The question is which of 14 crystals of space group Pm has a band gap of 3.16 eV, within 0.20 eV. The band gap is calculated one candidate at a time with mBJ in VASP. Before these calculations, all structures had been relaxed with PBE. The table below lists the mean atomic mass of each candidate, which is already known.

| candidate | mean atomic mass (u) |
|---|---|
| GaIn5As6 | 91.11 |
| GaIn5N6 | 60.66 |
| YAl2InN4 | 39.21 |
| Cs3KAg2Bi2 | 133.94 |
| Ba3SrZr4O12 | 52.82 |
| GaIn5P6 | 69.14 |
| GaIn5As4P2 | 83.79 |
| CsRbCdSnI6 | 121.09 |
| AlGa3In2N6 | 45.82 |
| GaIn3As4 | 89.23 |
| Si2Ge3SnN8 | 36.06 |
| Si3GeSn2N8 | 36.17 |
| SiGeSn2O8 | 38.84 |
| ScAl2GaN4 | 28.08 |

The choice of candidates follows a trend seen in earlier results for crystals of space group Pm. In these, a higher mean atomic mass usually comes with a smaller band gap. First, AlGa3In2N6 is calculated. The result is 1.52 eV. The value is below the target. The next candidate needs a lower mean atomic mass. ScAl2GaN4 has 28.08 u and gives 4.23 eV. The target is estimated at a mean atomic mass of about 35.08 u by a straight line through the last two points, and Si2Ge3SnN8, with 36.06 u, is the closest remaining choice. It gives 3.26 eV. This crystal meets the requirement. The search ends after three runs.